Using PBEsol in GPAW 26.7.0, the electron affinity was computed candidate by candidate to find, among 13 films with (111) faces, one at 3.96 eV within 0.09 eV. Prior calculations supplied the band gap for the candidates, which is tabulated as follows.

```
candidate       crystal structure                               film  band gap (eV)
Cs2SnBr6(111)               Fm-3m                             12.5 Å          1.536
Mg2Sn(111)           antifluorite                              3.9 Å          0.387
Ge(111)                   diamond                    6.5 Å, H-capped          0.682
Ge4Cl(111)                      –  13 Å, H-capped, Cl at the surface          0.218
Cs2TeCl6(111)               Fm-3m                             18.1 Å          2.623
Cu2O(111)                   Pn-3m                              9.8 Å          0.560
Ag2O(111)                   Pn-3m                              8.1 Å          0.571
SnF2(111)                fluorite                             16.7 Å          2.978
Na4Li2S3(111)                   –            11 Å, Li at the surface          2.708
Li2S(111)            antifluorite                              9.9 Å          3.539
Mg4Be2Ge3(111)                  –            11 Å, Be at the surface          0.307
Mg2Si(111)                      –            15 Å, Mg at the surface          0.378
Si(111)                   diamond                    6.3 Å, H-capped          1.307
```

The selection relied on a trend observed earlier for films with (111) faces: where the band gap was larger, the electron affinity was mostly smaller.

1. For Li2S(111), calculated first, the electron affinity came out as 1.08 eV.
2. As the result was too low, Ge(111) followed, with a smaller band gap of 0.682 eV. It gave 3.93 eV.

This crystal was therefore identified as the one sought, and the search ended after two runs.